This search looked for the biaxial strain in the (001) plane that gave SrRu2PbO6 (Amm2) a density of 7.65 g/cm³, within 0.01 g/cm³. The density was calculated with MACE-MPA-0, using MACE 0.3.16. Runs were possible only at the settings 0, +0.8, +1.6 and +2.4 %, so the calculations were limited to these values.

At 0 %, the first calculation gave 7.77 g/cm³. At this point the value was too high. From physics, stretching a crystal usually lowers its density. Following this, +0.8 % was run next and gave 7.71 g/cm³.

A linear estimate based on the last two runs gave about +1.60 %. The run at the nearest available setting, +1.6 %, gave 7.65 g/cm³. This result was close enough to the target of 7.65 g/cm³, and the search was stopped after three runs.